Screening tellurium-doped crystals that contain sulfur for a target substitution energy

The question addressed is which of 10 tellurium-doped crystals that contain sulfur reaches a substitution energy of 1.00 eV, within 0.07 eV. The substitution energy is obtained candidate by candidate from r2SCAN calculations in the unnamed code.

For each candidate, the change in volume per atom is available from earlier calculations. The values are as follows.

<table>
<tr><th>candidate</th><th>crystal structure</th><th>defect</th><th>change in volume (%)</th></tr>
<tr><td>Ru2PS2Br</td><td>P2_1</td><td>Te-doped, cell of 24 atoms</td><td>0.639</td></tr>
<tr><td>CuAsS</td><td>Pnma</td><td>Te-doped, cell of 24 atoms</td><td>3.258</td></tr>
<tr><td>V5S4</td><td>I4/m</td><td>Te-doped, cell of 27 atoms</td><td>2.778</td></tr>
<tr><td>BeCd3S4</td><td>P-43m</td><td>Te-doped, cell of 32 atoms</td><td>2.357</td></tr>
<tr><td>SnS2</td><td>Fd-3m</td><td>Te-doped, cell of 48 atoms</td><td>1.439</td></tr>
<tr><td>Zr2S</td><td>CdI2 type</td><td>Te-doped, cell of 27 atoms</td><td>2.695</td></tr>
<tr><td>Zn2SeS</td><td>P-4m2</td><td>Te-doped, cell of 32 atoms</td><td>2.440</td></tr>
<tr><td>CdHg2Se2S</td><td>Cmc2_1</td><td>Te-doped, cell of 36 atoms</td><td>1.862</td></tr>
<tr><td>Cd5S4O</td><td>I-4m2</td><td>Te-doped, cell of 30 atoms</td><td>2.232</td></tr>
<tr><td>ZnS</td><td>R3m</td><td>Te-doped, cell of 30 atoms</td><td>2.705</td></tr>
</table>

Among tellurium-doped crystals that contain sulfur, a larger change in volume per atom has in earlier results mostly gone with a higher substitution energy, and the selection is guided accordingly.

1. The first candidate is Te-doped CdHg2Se2S, with a calculated substitution energy of 0.46 eV.
2. Since the result is too low, the search moves to a larger change in volume per atom. The candidate Te-doped BeCd3S4, whose change in volume per atom is 2.357 %, gives 1.05 eV.

It is thus the crystal that was sought, and the search ends here.